# Targeting a given formation energy within crystals that contain aluminium

Calculations with MACE-MPA-0+D3(BJ) in MACE were performed for one candidate at a time, to identify which of 12 crystals that contain aluminium has a formation energy of −3.3196 eV/atom within 0.1000 eV/atom. Earlier calculations give the following values of the volume per atom for the candidates.

\begin{tabular}{lr}
\hline
candidate & volume per atom (Å³) \\
\hline
Al2GaInS6 (R3) & 18.384 \\
AlGa3InN5 (P2/m) & 9.850 \\
Al2SbP (R3m) & 23.948 \\
YAl2Ga4InN8 (Cm) & 12.294 \\
ScAlO3 (I4/mcm) & 9.356 \\
Al2PN (P-6m2) & 15.681 \\
LaAlO3 (Imma) & 10.943 \\
Al3InSb3As (R3m) & 28.515 \\
Sc4Al2GaInO12 (R3) & 10.696 \\
Al3Ga2InAs2P4 (P1) & 21.871 \\
GaAlN2 (Pm) & 10.945 \\
Al2CuAgSe4 (I-4) & 22.832 \\
\hline
\end{tabular}

Among crystals that contain aluminium, a larger volume per atom has mostly gone with a higher formation energy in earlier results, and the selection was made accordingly.

Starting with Sc4Al2GaInO12, the formation energy comes out as −3.1389 eV/atom.

Since the value exceeds the target, AlGa3InN5 was taken next because of its smaller volume per atom of 9.850 Å³. The result is −0.3161 eV/atom.

AlGa3InN5 moved the result away from the target. The volume per atom thus does not fully govern the outcome, and the search was continued. To lower the result, a candidate with a smaller volume per atom was selected: ScAlO3, with 9.356 Å³. It gives −3.3282 eV/atom.

This crystal meets the criterion, and the search stops here.